### The pressure that gives PbTiO3 (P4mm) a chosen band gap

At what pressure does the band gap of PbTiO3 (P4mm) come to 1.58 eV, within a tolerance of 0.01 eV? Calculations with PBE in PySCF 2.15.1 are used to find out. The geometries are taken from an earlier relaxation carried out with PBEsol. For this question the available runs cover 0, 4, 8 and 12 GPa only.

A first calculation at 0 GPa returns 1.72 eV.

Too high at the extreme setting, so the next run moves inward. At 8 GPa the result is 1.58 eV. The result lies within the allowed deviation from the target, so the search ends after two runs.